Calculations with HSE06@PBE, run in GPAW, are used to locate the share of Pb replaced by Si at which the ionisation energy of ZnPbCl6 (single layer) comes to 8.75 eV, with a tolerance of 0.02 eV. The structures used here are those obtained from a preceding relaxation with r2SCAN. Calculations are available at 0, 33.3, 66.7 and 100 % and at no other settings.

The search opens with a run at 0 %, which gives 9.02 eV.

The first run was placed at one end of the range of settings, and its result came out too high. Only settings on one side are left to try, so the search moves to 66.7 %, which gives 8.63 eV.

The linear estimate from the last two runs is about 46 %, and the nearest available setting, 33.3 %, yields 8.74 eV.

With this result inside the tolerance, the search stops here, having taken three runs.